Goal: a band gap of 0.658 eV for Mg2ZnCdO4 (P4mm), within 0.007 eV, by tuning the strain along [110] under uniaxial stress. Calculations: PBEsol in Quantum ESPRESSO. The settings open to me are -0.8, 0, +0.8 and +1.6 %, and nothing else.

The first run, at 0 %, gives 0.567 eV.

Below target. One run is not enough to choose a direction, so next is −0.8 %, giving 0.515 eV.

The linear estimate from the last two runs is about +1.40 %. I used +1.6 %, the closest setting, and got 0.653 eV.

Close enough to 0.658 eV. Search done.